Search over share of Si replaced by Hf for a target lattice parameter c of Si2GeN4 (Pm)

The aim is a lattice parameter c of 8.288 Å for Si2GeN4 (Pm), within 0.010 Å, and the share of Si replaced by Hf needed for it is determined by calculation (PBEsol, GPAW 26.7.0). The choice of setting is confined to 0, 25, 50, 75 and 100 %, as runs cannot be performed anywhere else.

A first run was made at 75 %, giving 8.242 Å. As the value is too low and the direction could not yet be judged, a second run was carried out at 100 %. A value of 8.313 Å was obtained. Neither 75 % nor 100 % gives a result within the tolerance, although the target of 8.288 Å lies between their results and no setting exists between them. The setting 100 % comes closest, with 8.313 Å. A linear estimate puts the target at about 91 %.